We now ask which of 10 crystals that contain cadmium has a lattice thermal conductivity at 300 K of 9.5 W/(m K), within 0.3 W/(m K), calculating the lattice thermal conductivity at 300 K for one candidate at a time with PET-OMAD-S in UPET 0.3.1. For each candidate the mean atomic mass is already known, as the following table shows.

| candidate | mean atomic mass (u) |
|---|---|
| KLiCdTe2 (I-4m2) | 83 |
| BeCd2Se3 (P3m1) | 78 |
| MgCdSeS (P3m1) | 62 |
| Cd2HgTe3 (Imm2) | 135 |
| CdAs2O6 (P-31m) | 40 |
| MgCdS2 (I-42d) | 50 |
| Cd4TeS3 (P-43m) | 84 |
| CdHg2SeS2 (Cmc2_1) | 109 |
| Mg2Zn2CdSe5 (I-4m2) | 69 |
| Cd3HgSe4 (P3m1) | 107 |

Within crystals that contain cadmium, earlier results show that a lower lattice thermal conductivity at 300 K is mostly found together with a higher mean atomic mass, and we let this guide the choice.

The first candidate is MgCdSeS, and the calculation gives a lattice thermal conductivity at 300 K of 7.9 W/(m K). Since the value is too low, the search turns to a lower mean atomic mass, choosing MgCdS2 (50 u). It gives 7.5 W/(m K). The rule of thumb fails for MgCdS2, whose result lies further from the target, and this reminds us that the mean atomic mass is not the only influence. We carry on with the search. As the last result is too low, we pick CdAs2O6, whose mean atomic mass of 40 u is lower, and find 9.6 W/(m K). The result lies close enough to the target of 9.5 W/(m K), and this crystal is therefore the one sought.